For TiWSeS3 (P3m1), we search for the pressure that yields a volume per atom of 17.881 Å³, allowing a deviation of 0.090 Å³. Each trial is a calculation with rev-vdW-DF2 in VASP. For this question we are restricted to runs at 0, 1.5, 3, 4.5 and 6 GPa.

A first calculation at 0 GPa returns 18.950 Å³. The result up to this point is too high. It is known that pressure lowers the volume per atom, so the setting has to be shifted accordingly, and with 1.5 GPa the calculation gives 18.364 Å³. From the last two points, a straight line hits the target at about 2.7 GPa. Running at 3 GPa, as close as the settings allow, yields 17.915 Å³. This meets the target of 17.881 Å³ within the tolerance, and so the search is finished.